Target maximum gap near the Fermi level: candidates from indium-doped crystals

Runs with GFN1-xTB in tblite are made on 10 indium-doped crystals, one candidate at a time, to find one with a maximum gap near the Fermi level of 8.010 eV to within 0.100 eV. From earlier work, the change in volume per atom of each candidate is as follows.

```
candidate,crystal structure,defect,change in volume (%)
SiGe,P-6m2,"In-doped, cell of 36 atoms",0.4
Si4SnC5,P3m1,"In-doped, cell of 40 atoms",0.5
SiGe2C3,Cm,"In-doped, cell of 36 atoms",0.6
Si7SnC8,F-43m,"In-doped, cell of 32 atoms",2.0
GeSiC2,R3m,"In-doped, cell of 28 atoms",1.9
Si3SnC4,R3m,"In-doped, cell of 32 atoms",0.7
WMoS4,P-6m2,"In-doped, +3% biaxial strain in the (0001) plane, cell of 24 atoms",-1.7
BN,zinc blende,"In-doped, cell of 54 atoms",5.5
Si2GeN4,Pm,"In-doped, cell of 28 atoms",3.2
BAs,zinc blende,"In-doped, cell of 54 atoms",3.2
```

Previous results suggest that, for indium-doped crystals, the maximum gap near the Fermi level is mostly larger where the change in volume per atom is larger. Candidates are picked with this in mind.

First up is In-doped Si4SnC5, which gives 1.693 eV. Too low. Moving to a larger change in volume per atom, we try In-doped BN (5.5 %), which gives 7.982 eV. This crystal meets the target of 8.010 eV, so no further candidates need checking.